Looking for the biaxial strain in the (001) plane that puts the mean nearest-neighbour distance of SrTiO3 (I4/mcm) at 2.1065 Å to within 0.0030 Å, using PBE calculations in VASP 6.6.1. The available settings are limited to -3, -2, -1 and 0 %, and the answer must be sought among these.

Run 1 at 0 % gives 2.1145 Å. The value so far is too high. Since stretching a crystal usually moves its atoms apart, the next run uses -2 %, which gives 2.0904 Å. The linear estimate says about -0.7 %. We ran the nearest available setting, -1 %, and got 2.1016 Å. No setting hits the target. -1 % and 0 % are neighbours and their results bracket 2.1065 Å, yet both miss the tolerance. Best of the two is -1 % with 2.1016 Å. Interpolating linearly, the target would be reached at about -0.6 %.